For CoNiMo2P2 (P-62m), the biaxial strain in the (0001) plane yielding a mean nearest-neighbour distance of 2.2958 Å to within 0.0020 Å is sought. PBE calculations with VASP are used for this purpose. The accessible settings were limited to -1, -0.5, 0, +0.5 and +1 %, and no intermediate values were considered.

The search is started at +0.5 %, where 2.2925 Å is obtained.

The value obtained so far was too low. Since stretching a crystal usually moves its atoms apart, the search was moved to +1 %, where 2.3007 Å was obtained. No setting meets the tolerance. The neighbouring settings +0.5 % and +1 % give results either side of the target of 2.2958 Å, but neither lies close enough. The nearer is +0.5 %, with 2.2925 Å, and a straight line between the two results reaches 2.2958 Å at about +0.70 %.